### Search over strain along [001] under uniaxial stress for a chosen density of ZrHf3C2N2 (Pm)

A density of 11.758 g/cm³, within 0.005 g/cm³, is targeted for ZrHf3C2N2 (Pm) by varying the strain along [001] under uniaxial stress. All runs were made in VASP with PBEsol. The available settings are limited to -0.5, 0, +0.5 and +1 %.

Starting at 0 %, the result is 11.824 g/cm³.

The value so far is too high. Since stretching a crystal usually lowers its density, the next run uses +1 %, which gives 11.758 g/cm³.

This falls within the tolerance, so the search is complete after two runs.